Searching among films with (010) faces for a wanted minimum direct gap

The task is to find, among 11 films with (010) faces, one whose minimum direct gap is 2.8 eV, within 0.1 eV. Candidates are calculated one after another with PBE in VASP. Earlier calculations give the following values of mean nearest-neighbour distance for the candidates:

| candidate | crystal structure | film | mean nearest-neighbour distance (Å) |
|---|---|---|---|
| Al2O3(010) | Pnnm | 14.6 Å | 1.725 |
| Nb2O5(010) | Pmmn | 19.5 Å | 1.865 |
| CaV2O6(010) | C2/m | 3.7 Å | 1.761 |
| BiSbTe2Se(010) | Cm | 4.2 Å | 2.739 |
| AlAgSeS(010) | Cc | 4.2 Å | 2.342 |
| AlGa2InP4(010) | Cm | 4.0 Å | 2.336 |
| BiSb(010) | P2_1/m | 6.7 Å | 2.881 |
| ZrHfO4(010) | Pc | 15.2 Å | 2.072 |
| ZrWN2O2(010) | Pc | 5.1 Å | 1.919 |
| ZnHg2Te3(010) | Imm2 | 20.6 Å | 2.739 |
| Si2N2O(010) | Cmc2_1 | 5.5 Å | 1.641 |

Among films with (010) faces, a larger mean nearest-neighbour distance has mostly gone with a smaller minimum direct gap in earlier results, and this guides which candidate we try.

First up is ZrWN2O2(010), which gives 2.2 eV. That's too low, so next is a crystal with a smaller mean nearest-neighbour distance: Si2N2O(010), at 1.641 Å. It gives 2.7 eV. That matches the target within the tolerance. This crystal is the one we were looking for.